Calculations with PBEsol in FLEUR MaX-R8.1 are used to find the biaxial strain in the (001) plane at which NaLuO2 (I4_1/amd) has a minimum direct gap of 3.705 eV, within 0.007 eV. Before these calculations, the structures were relaxed with PBE. Only the settings 0, +0.75, +1.5 and +2.25 % are available for runs.

At +2.25 %, a value of 3.578 eV is obtained in the first run. +1.5 % was chosen next and gave 3.635 eV. It was selected because the first run, made at an extreme setting, gave a value that was too low, which leaves only the settings on one side. A straight line through the last two runs reaches the target at about +0.58 %. The nearest available setting, +0.75 %, gives 3.685 eV. The change was in the right direction but too small. A further step to 0 % is made and gives 3.708 eV. The tolerance is met, and the search is concluded after four runs.